Biaxial strain in the (110) plane and the Fermi velocity of TiN (rock salt)

This section determines, by PBE calculations in CP2K, the biaxial strain in the (110) plane for which the Fermi velocity of TiN (rock salt) is 6.83 ×10⁵ m/s, within 0.02 ×10⁵ m/s. The setting can take only the values -1.5, -0.75, 0, +0.75 and +1.5 %, and no others are available for calculation.

Starting at 0 %, the calculation gives 7.05 ×10⁵ m/s. With the value too high and the trend unknown, the next run is placed at +0.75 %, giving 6.94 ×10⁵ m/s. The straight line through the two most recent points crosses the target at about +1.50 %. A run at +1.5 %, the nearest available setting, gives 6.83 ×10⁵ m/s. As this is within the tolerance of the target value, no further runs were made. The search required three runs.

A complete list of the runs, in the order in which they were made, is given in the table below.

```
strain (%)  mean Fermi velocity (×10⁵ m/s)
0                                     7.05
0.75                                  6.94
1.5                                   6.83
```